Target: a band gap of 1.22 eV (within 0.01 eV) for AlP (zinc blende). The shear strain between [110] and [001] is varied and each setting is calculated with LDA in Quantum ESPRESSO 7.5. Before these calculations, all structures had been relaxed with r2SCAN. Calculations are available only at 0, +1.5, +3 and +4.5 %.

At 0 %, the starting point, the result is 1.46 eV. A value above the target at the end of the range leaves only one direction open. The run with +1.5 % comes next and gives 1.40 eV. Since the last step fell short in the right direction, the search moves on to +3 %. The result is 1.32 eV. The last two results, joined by a straight line, point to about +4.9 %. At +4.5 %, the nearest setting, the result is 1.22 eV. The result meets the target of 1.22 eV within the tolerance. The search is complete.